Problem: at which shear strain between [100] and [010] does the band gap of B6P5N (Cm) reach 1.85 eV, within 0.01 eV? Calculations with GFN1-xTB in tblite answer this. Runs can be carried out at 0, +1.5, +3 and +4.5 % and at no other setting.

Starting at 0 % gives 1.93 eV. The first run lies at a limit of the range, and its result is too high. Only one direction is left. The run at +1.5 % gives 1.91 eV. The last step went the right way but not far enough, so the next run is at +4.5 %, further on. It gives 1.79 eV. The linear estimate from the last two runs is about +3.0 %. The next run is at the nearest setting, +3 %, and gives 1.85 eV. The result lies within the tolerance, and the search stops here, after four runs.